The question addressed here is at which strain along [001] under uniaxial stress the volume per atom of Mg2ZnCd3S6 (P2/m) reaches 18.452 Å³, within 0.010 Å³, and calculations with VASP 6.6.1 at the PBEsol level are used to answer it. Only the settings -3, -2, -1 and 0 % are accessible to the calculations, which restricts the comparison to these points.

The opening run is made at 0 % and returns 18.564 Å³. The result so far was too high, and since stretching a crystal usually gives it more volume, the next run used -2 %, which gave 18.368 Å³.

On a linear estimate the target lies at about -1.1 %, and at -1 %, the nearest setting available, one obtains 18.452 Å³. As this result falls within the tolerance around the target of 18.452 Å³, the search stopped at this point.

The runs described above are collected in the following table in the order in which they were carried out.

| strain (%) | volume per atom (Å³) |
|---|---|
| 0 | 18.564 |
| -2 | 18.368 |
| -1 | 18.452 |